Problem: among 11 crystals of space group Cmmm that contain chlorine, find one with a density within 0.2 g/cm³ of 1.7 g/cm³. Method: PBE, in VASP, calculating one candidate after another. The mean atomic mass is already known for every candidate, as listed below.

<table>
<tr><th>candidate</th><th>mean atomic mass (u)</th></tr>
<tr><td>CaAlBrCl3</td><td>42.2</td></tr>
<tr><td>Zn2In2Cl5</td><td>59.7</td></tr>
<tr><td>Cl</td><td>35.5</td></tr>
<tr><td>PdCl4</td><td>49.6</td></tr>
<tr><td>TaCl2F</td><td>67.7</td></tr>
<tr><td>Al4Cl</td><td>28.7</td></tr>
<tr><td>Nd2ScCl2</td><td>80.9</td></tr>
<tr><td>Zr2Br3Cl</td><td>76.3</td></tr>
<tr><td>GeCl2</td><td>47.8</td></tr>
<tr><td>CdCoCl4</td><td>52.2</td></tr>
<tr><td>WCl</td><td>109.6</td></tr>
</table>

We can be guided by a trend seen before in crystals of space group Cmmm that contain chlorine: those with a higher mean atomic mass mostly have a higher density.

Starting with GeCl2, we find a density of 2.8 g/cm³. This is too high, so we turn to a crystal with a lower mean atomic mass: Cl, with 35.5 u. It gives 1.3 g/cm³. A straight line through the last two results puts the target at a mean atomic mass of about 38.8 u. Of the remaining crystals, CaAlBrCl3 comes nearest (42.2 u), and it gives 1.4 g/cm³. Let us take stock. The rule behind the search, applied to the results we have, says the wanted crystal should have a mean atomic mass from 42.2 u to 47.8 u. Checking the untried candidates shows that none has a value there. The search therefore finishes without a match, and the closest result is still CaAlBrCl3's, at 1.4 g/cm³.